We seek the biaxial strain in the (10-10) plane at which LaCrGe3 (P6_3/mmc) has a strain normal to the plane of -1.03 % (tolerance 0.10 %). The strain normal to the plane is calculated with PBEsol, using GPAW 26.7.0. The available settings are -3, -1.5, +1.5 and +3 %. Runs cannot be performed anywhere else.

At -3 % the result is 1.68 %.
The current result is too high. Given that a crystal that is stretched in a plane usually gets thinner across it, -1.5 % is the sensible next choice, and it yields 0.81 %.
A linear estimate from the last two runs puts the target near +1.7 %. We take the closest setting, +1.5 %, and obtain -0.76 %.
Right direction, but not far enough. The next run, at +3 %, gives -1.46 %.
The search ends without a match. Settings +1.5 % and +3 % sit next to each other and bracket -1.03 %, but both miss the tolerance. Of the two, +1.5 % comes closest with -0.76 %. Interpolating linearly gives an estimate of about +2.1 % for the target.